Using LDA in CP2K 2026.2, I calculated the Young's modulus for one candidate at a time, to find which of 11 crystals that contain zinc reaches 65 GPa within 6 GPa. From earlier calculations, the mean nearest-neighbour distance of every candidate is already known. The values are as follows.

| candidate | structure | mean nearest-neighbour distance (Å) |
|---|---|---|
| ZnSnSe2 | R3m | 2.53 |
| ZnCo3C | Pm-3m | 1.98 |
| HgZnTe2 | R3m | 2.66 |
| Zn2TeSe | P3m1 | 2.47 |
| ZnTe | zinc blende | 2.61 |
| ZnTe | wurtzite | 2.61 |
| ZnNi3 | Cu3Au type | 2.46 |
| ZnPb2Te2S | P-3m1 | 2.88 |
| Zn5Te2S3 | R3m | 2.38 |
| Ca3ZnO4 | Pm-3m | 2.31 |
| ZnCd3Se4 | Pm | 2.52 |

In earlier results for crystals that contain zinc, the mean nearest-neighbour distances and Young's moduli mostly move in opposite directions, a larger mean nearest-neighbour distance going with a lower Young's modulus. I used this when choosing among the candidates.

1. The first candidate was Ca3ZnO4, for which the Young's modulus came out as 211 GPa.
2. That is too high, so I took a crystal with a larger mean nearest-neighbour distance next: HgZnTe2, with a mean nearest-neighbour distance of 2.66 Å. It gave 50 GPa.
3. As the value was too low, I moved to ZnTe (zinc blende), whose mean nearest-neighbour distance of 2.61 Å is smaller. It gave 68 GPa.

This crystal is therefore the one sought, found after three runs.